### Searching sheets that contain manganese for a chosen energy above the bulk

We have 11 sheets that contain manganese and want one with an energy above the bulk of 0.29 J/m², give or take 0.01 J/m². Each candidate gets its own PBE+D3(BJ) calculation in VASP 6.6.1.

Earlier calculations already give the mean nearest-neighbour distance of each candidate, listed below.

| candidate | form | mean nearest-neighbour distance (Å) |
|---|---|---|
| MnInBiTe4 | single layer | 2.91 |
| VMn3O8 | 2 layers | 1.92 |
| Mn2FeO6 | 2 layers | 1.90 |
| MnAlGaSe4 | single layer | 2.44 |
| MnC2O6 | single layer | 1.36 |
| VMn2SbTe5 | single layer | 2.82 |
| Mn2CrO6 | 2 layers | 1.91 |
| MnPbI2Cl2 | single layer | 2.75 |
| MnGa2S4 | single layer | 2.31 |
| Mn4TeSe3 | 2 layers | 2.39 |
| MnBi2Te4 | single layer | 2.97 |

Earlier data on sheets that contain manganese suggest that the mean nearest-neighbour distance and the energy above the bulk rise together: a larger mean nearest-neighbour distance mostly comes with a higher energy above the bulk. The choice of candidates follows this. The search starts with MnGa2S4. Its energy above the bulk is 0.50 J/m². Too high. We turn to Mn2FeO6, whose mean nearest-neighbour distance is smaller at 1.90 Å, and obtain 0.25 J/m². A straight line through the last two results puts the target at a mean nearest-neighbour distance of about 1.97 Å. Of the remaining candidates, VMn3O8 comes nearest with 1.92 Å, and it gives 0.29 J/m². With that, the search finds its crystal and ends.